This section seeks the pressure that brings the mean nearest-neighbour distance of BaFe2As2 (I4/mmm) to 2.4829 Å, within 0.0050 Å. The calculations are done with PET-MAD-S 1.6 in UPET. Only the settings 0, 5, 10 and 20 GPa were available for the runs.

The first run, at 0 GPa, gives 2.5192 Å.

It is known that pressure usually brings the atoms closer together. With the present value too high, the next run therefore uses 5 GPa, which yields 2.4854 Å.

The tolerance is satisfied at this point, which concludes the search.